**Finding the biaxial strain in the (0001) plane at which ZrHfN2 (R-3m) reaches a target volume per atom**

The volume per atom of ZrHfN2 (R-3m) should come to 11.57 Å³, within 0.01 Å³. Calculations in VASP with PBEsol show at which biaxial strain in the (0001) plane this happens. Runs are possible only at -2.25, -1.5, -0.75 and 0 %.

Starting at -1.5 %, the calculation returns 11.37 Å³.

With the value too low, the search turns to -0.75 %, because stretching a crystal usually gives it more volume. The run gives 11.47 Å³.

The last two runs, joined by a straight line, point to about 0.00 %. The next run, at 0 %, the nearest available setting, gives 11.57 Å³.

The value falls within the tolerance. No further run is needed.